Finding a crystal with a chosen maximum zone-centre phonon frequency without LO shift among crystals of two elements

This section records a search among 12 crystals of two elements for one with a maximum zone-centre phonon frequency without LO shift of 263.87 cm⁻¹, with a tolerance of 10.00 cm⁻¹. Candidates are calculated one after another with optPBE-vdW using VASP. The mean atomic mass of each candidate is already known and is listed below.

```
candidate           mean atomic mass (u)
NbSe2 (R3m)                           84
NiSi2 (fluorite)                      38
Ge3C (P-4m2)                          57
AlS (P6_3/mmc)                        30
GaAs (zinc blende)                    72
FeNi (P4/mmm)                         57
MoSe2 (R3m)                           85
PbS2 (Fd-3m)                          90
NbW (Fd-3m)                          138
MnIn2 (P4/mmm)                        95
TaS2 (R3m)                            82
Al3Pd2 (P-3m1)                        59
```

Among crystals of two elements, a higher mean atomic mass has mostly gone with a lower maximum zone-centre phonon frequency without LO shift in earlier results, and the choice of candidates is guided by this.

The first calculation, for MoSe2, yields 333.57 cm⁻¹.

This is too high, so the next candidate has a higher mean atomic mass: MnIn2, with 95 u. It gives 226.29 cm⁻¹.

On a straight line through the two latest results, the target corresponds to a mean atomic mass of about 91 u. Among the remaining candidates PbS2 is nearest, with 90 u. Its value is 255.54 cm⁻¹.

This is the crystal sought, as its value is close enough to 263.87 cm⁻¹.